The aim was to find which of 9 crystals of space group Cmmm that contain silicon had a mean nearest-neighbour distance of 2.488 Å, within 0.030 Å. The mean nearest-neighbour distance was calculated for one candidate at a time with PET-OMAD-S in UPET. The mean atomic mass was available for all candidates before the search and is shown in the following table.

| candidate | mean atomic mass (u) |
|---|---|
| Si3SnO8 | 28 |
| WSiO4 | 46 |
| WMoSi2Ge2 | 80 |
| Si2SnPbO8 | 43 |
| TiNbSi2 | 49 |
| ScHfCo4Si4 | 57 |
| TiVSi2 | 39 |
| HfV2Si3 | 61 |
| TiTaSi2 | 71 |

Among crystals of space group Cmmm that contain silicon, a higher mean atomic mass mostly went with a larger mean nearest-neighbour distance in earlier results, and the search made use of this. The first calculation, for WSiO4, gave a mean nearest-neighbour distance of 1.821 Å. This was too low, so a crystal with a higher mean atomic mass came next: WMoSi2Ge2, with a mean atomic mass of 80 u. It gave 2.626 Å. A linear estimate from the last two results placed the target near a mean atomic mass of 74 u. The closest remaining candidate was TiTaSi2, at 71 u, which gave 2.557 Å. A straight line through the last two results put the target at a mean atomic mass of about 62 u. Of the crystals left, HfV2Si3 came nearest (61 u), and it gave 2.495 Å. This was the crystal that had been looked for, and the search ended after four runs.